For ZrN (rock salt), the biaxial strain in the (001) plane was sought at which the in-plane stress equals -9.3 GPa to within 2.0 GPa, using SIESTA 5.4.2 with PBE. Only the settings -3, -1.5, +1.5 and +3 % can be used for the runs.

An initial calculation at -3 % resulted in -21.7 GPa. Because more stretching needs more tensile stress, a result that is too low indicates on which side the next setting lies. -1.5 % was therefore run, giving -9.6 GPa. This lies within the tolerance, and the search was completed.